At which biaxial strain in the (0001) plane does the density of Re2Mo2SeS7 (P3m1) reach 6.680 g/cm³, within 0.020 g/cm³? We answer this with PBE+D3(BJ) calculations in GPAW. Our calculations admit no settings other than 0, +1.5, +3 and +4.5 %.

We start the search at 0 %, which gives 6.954 g/cm³. So far the value is too high. Given that stretching a crystal usually lowers its density, the search turns to +3 %, where the calculation yields 6.666 g/cm³. This meets the target 6.680 g/cm³ within the tolerance and ends the search after two runs.